The question is which of 12 crystals that contain sulfur has a band gap of 0.879 eV, within 0.060 eV. The band gap is calculated one candidate at a time with LDA in Quantum ESPRESSO 7.5.

Earlier calculations provide one formation energy per candidate. The table lists these values.

```
candidate	structure	formation energy (eV/atom)
Zn2SeS	P3m1	-0.76
IrPS	Pmn2_1	-0.88
ZrHfTeSO2	P2_1	-2.50
ZnCd2SeS2	Cm	-0.68
MgCd4SeS4	I-4m2	-0.81
Ge2SeS	P4/mmm	-0.28
NiS	NiAs type	-0.48
Mg6Te2SeS3	P3m1	-1.20
Zn2AlAgS4	I-42m	-0.86
TaWSeS3	P3m1	-1.02
ZnHgTeS	P3m1	-0.35
CdHg3S4	P-43m	-0.34
```

Earlier results indicate a rule for crystals that contain sulfur. Those with a higher formation energy mostly show a smaller band gap. The search relies on this rule.

1. We start with IrPS. The calculation gives 1.131 eV.
2. This is too high. A crystal with a higher formation energy is next: ZnCd2SeS2, with -0.68 eV/atom. It gives 0.856 eV.

This is the crystal that was looked for. No further candidates need to be checked.